For GaIn2AuP4 (Pmm2), the biaxial strain in the (100) plane is sought at which the volume per atom equals 22.89 Å³ to within 0.07 Å³. Each run uses PBEsol in VASP. The available settings are limited to -2.4, -1.2, 0, +1.2 and +2.4 %.

The search begins at -2.4 %, with a result of 22.23 Å³.

It is known that stretching a crystal usually gives it more volume. With the value so far too low, the search moves to -1.2 %, which yields 22.47 Å³.

A linear estimate from the last two runs places the target near +0.9 %. The closest setting that can be run is +1.2 %, and it gives 23.10 Å³.

A straight line through the two latest runs meets the target at roughly +0.4 %. The next run is therefore at 0 %, the nearest available setting, giving 22.77 Å³.

The results for 0 % and +1.2 %, two neighbouring settings, lie on either side of 22.89 Å³ and both miss the tolerance. The best available setting is 0 %, giving 22.77 Å³. By linear interpolation, the target corresponds to approximately +0.4 %.